This search looks for the biaxial strain in the (111) plane giving BeSe (zinc blende) a mean nearest-neighbour distance of 2.2382 Å, with a tolerance of 0.0020 Å. Each run is an r2SCAN calculation in VASP. For reference, the available settings are -3, -2, -1 and 0 %, and no others.

First run at −1 %: 2.2215 Å.

Because stretching a crystal usually moves its atoms apart, and the current value is too low, 0 % is the setting to try next. It gives 2.2374 Å. That is within the tolerance of the target, so the search stops here after two runs.